The pressure at which the lattice parameter b of BaSrTi2O6 (Pmm2) equals 7.728 Å, to within 0.005 Å, is found by calculations in UPET 0.3.1 with PET-OMAD-S+D3(BJ). Admissible settings: 0, 3, 6 and 9 GPa. No intermediate values can be computed.

The search begins at 0 GPa, where the value is 7.800 Å.

The last result is too high, and pressure usually shortens the lattice parameters. Accordingly, 6 GPa is tried next. It yields 7.726 Å.

The deviation from the target 7.728 Å is within the tolerance. The search ends here.